The goal is a density of 4.39 g/cm³ for Si6GeSn2C7 (P3m1), within 0.01 g/cm³. We vary the biaxial strain in the (0001) plane and calculate with PET-MAD-S 1.6 in UPET. Calculations are available only at 0, +0.8, +1.6 and +2.4 %.

Run one uses 0 % and gives 4.57 g/cm³. The value so far is too high. Since stretching a crystal usually lowers its density, the next run uses +1.6 %. It gives 4.45 g/cm³. A straight line through the last two points meets the target near +2.40 %. We take +2.4 %, the nearest setting, which gives 4.39 g/cm³. This is within the tolerance of the target, so the search stops.

All runs described above are listed below in order.

| strain (%) | density (g/cm³) |
|---|---|
| 0 | 4.57 |
| 1.6 | 4.45 |
| 2.4 | 4.39 |